## Selecting a crystal by minimum direct gap among crystals of three elements

Among 16 crystals of three elements, a crystal with a minimum direct gap of 2.609 eV, within 0.200 eV, is sought. Each minimum direct gap comes from an r2SCAN calculation in the unnamed code, done one candidate after another. Values of the formation energy from earlier calculations are collected below for all candidates.

```
candidate  structure  formation energy (eV/atom)
Sr3Nb2O8        R-3m                       -3.15
KSn2Cl5       I4/mcm                       -1.45
ZrHfO4        P2_1/c                       -3.72
Ga7Sb4As3         Cm                       -0.30
ScGa2N3         P3m1                       -0.98
Li5NCl2         R-3m                       -1.27
Cd3Hg2Te5        R3m                       -0.42
BaWSe4        I4_1/a                       -0.99
YSc4N5          C2/m                       -2.11
TaNbO5        P2_1/m                       -2.98
VAgS3            R3c                       -0.52
HfGeO4       P-42_1m                       -2.70
Sr3BiAs        Pm-3m                       -1.08
VCu3O4         I-42m                       -1.34
Al5CuSe8       F-43m                       -0.91
VAlO4           Cmmm                       -2.76
```

For crystals of three elements, earlier results indicate that the minimum direct gap is mostly smaller where the formation energy is higher, which informs the choice of candidate.

Starting with Sr3Nb2O8, the minimum direct gap comes out as 5.010 eV.

KSn2Cl5 follows, as its formation energy of -1.45 eV/atom is higher and the last result was too high. The result is 3.359 eV.

Drawing a straight line through the last two results points to a formation energy of about -0.68 eV/atom. VAgS3, with -0.52 eV/atom, is nearest among those left and gives 0.445 eV.

The last two results, joined by a straight line, suggest a formation energy near -1.21 eV/atom. Next is Li5NCl2 (-1.27 eV/atom), the closest remaining, with 2.675 eV.

That value lies within the tolerance, and the search among crystals ends here after four runs.